## Crystals that contain iron: picking a crystal with the desired density

The question is which of these 14 crystals that contain iron has a density of 6.988 g/cm³, within 0.300 g/cm³. The density is calculated with PBEsol in GPAW, one candidate at a time. The table below gives the known mean atomic mass of each candidate.

```
candidate      structure  mean atomic mass (u)
FeCoPdIr            Pmmm                103.35
Fe4Te3S             Pmm2                 79.78
FeNiW4B4            C2/m                 89.31
FeSe4               C2/m                 74.35
Fe2As             P4/nmm                 62.20
HfFe2        cubic Laves                 96.73
FeMoSi2             P2_1                 51.99
FeCo4W3P4             Pm                 80.58
Fe2HgS4           spinel                 62.93
Fe2CoO4           spinel                 33.52
Fe3Ni         Cu3Au type                 56.56
Hf3Fe3GePb2          P-6                132.23
CaZrFe4            F-43m                 59.11
Sr4Fe3MoO12       P4/mmm                 40.30
```

The choice follows a trend seen in earlier results for crystals that contain iron: those with a higher mean atomic mass mostly have a higher density as well.

1. The search begins with FeNiW4B4, which gives 14.594 g/cm³.
2. To bring the value down, the next candidate has a lower mean atomic mass: Fe2CoO4 (33.52 u). The result is 5.982 g/cm³.
3. A linear estimate from the last two points places the target near a mean atomic mass of 40.04 u. The nearest candidate left is Sr4Fe3MoO12 (40.30 u), which gives 5.816 g/cm³.
4. The value for Sr4Fe3MoO12 went away from the target despite its mean atomic mass, so that property alone does not settle it. The search goes on from here. Since the value falls short, a candidate with a higher mean atomic mass comes next. That is Fe3Ni (56.56 u), which gives 8.752 g/cm³.
5. Drawing a straight line through the last two results gives a mean atomic mass of roughly 46.79 u. The closest remaining match is FeMoSi2 at 51.99 u, with a result of 6.829 g/cm³.

That is within the tolerance, so this crystal is the one being looked for.